# Target minimum direct gap of Li2Se (antifluorite): search over pressure

The minimum direct gap of Li2Se (antifluorite) is to reach 4.12 eV, within 0.04 eV, by choice of the pressure. Runs use PBEsol in VASP 6.6.1. The available settings are limited to 0, 2, 4, 6 and 8 GPa.

Starting at 4 GPa gives 3.79 eV. Too low. With one run the direction is unknown, so a second run is made at 8 GPa: 4.12 eV. The result is within the tolerance, and the search stops.